A wanted volume per atom within a set of crystals with the cubic perovskite structure

We have 13 crystals with the cubic perovskite structure and want one with a volume per atom of 12.407 Å³, give or take 1.000 Å³. The volume per atom is calculated with PET-OMat-S, using UPET, for one crystal at a time. Here are the candidates together with their known mean atomic mass.

| candidate | mean atomic mass (u) |
|---|---|
| BaNbO3 | 56 |
| BiFeO3 | 63 |
| PbZrO3 | 69 |
| NdAlO3 | 44 |
| SrInH3 | 41 |
| KSnI3 | 108 |
| NbPbO3 | 70 |
| NaZnH3 | 18 |
| ZnCuH3 | 26 |
| AgSbO3 | 56 |
| TlGeI3 | 132 |
| AlBiO3 | 57 |
| SmCuO3 | 52 |

Earlier results for crystals with the cubic perovskite structure suggest a trend: a higher mean atomic mass usually comes with a larger volume per atom. The choice of candidates follows this trend.

The search starts at TlGeI3, and the volume per atom we obtain is 41.561 Å³. Since we are above the target, we move to a lower mean atomic mass. The candidate is BiFeO3 (63 u), and it gives 12.211 Å³. So this crystal fits the target within the tolerance, and we stop here.